Crystal selection by effective hole mass among crystals of three elements

The question is which of 15 crystals of three elements has an effective hole mass equal to 0.658 mₑ to within 0.080 mₑ. Candidates are calculated one after another with WC, using GPAW. Atomic positions and cell parameters were taken from a preceding PBEsol relaxation. The minimum direct gap of each candidate, known from earlier calculations, is listed below.

| candidate | minimum direct gap (eV) |
|---|---|
| Ga3AlN4 (P3m1) | 2.392 |
| Al3InO6 (R3) | 3.729 |
| SrCaO2 (P-6m2) | 3.305 |
| Ag6HgCl8 (Fm-3m) | 0.753 |
| Al2GaAs3 (P3m1) | 1.058 |
| AlGaO3 (R3m) | 2.928 |
| BiFeO3 (R3c) | 0.796 |
| ScTaO4 (I-4m2) | 2.972 |
| Be2HgS3 (P3m1) | 1.050 |
| Zn5Te4Se (I-4) | 1.159 |
| MgZn2Se3 (P3m1) | 1.416 |
| Si7SnC8 (P3m1) | 2.406 |
| GeCS4 (I-4) | 2.136 |
| Al2GaSb3 (P3m1) | 0.485 |
| Cd2SeS (R3m) | 0.558 |

Among crystals of three elements, a larger minimum direct gap has mostly gone with a larger effective hole mass in earlier results. The next candidate is chosen on this basis.

The first candidate is Al2GaAs3. Its effective hole mass is 0.164 mₑ. Below target. Selecting a larger minimum direct gap: MgZn2Se3, minimum direct gap 1.416 eV, result 0.278 mₑ. The two most recent results, on a straight line, reach the target at a minimum direct gap of approximately 2.609 eV. Calculated next: Si7SnC8 (2.406 eV), with 0.615 mₑ. This crystal meets the criterion, which concludes the search.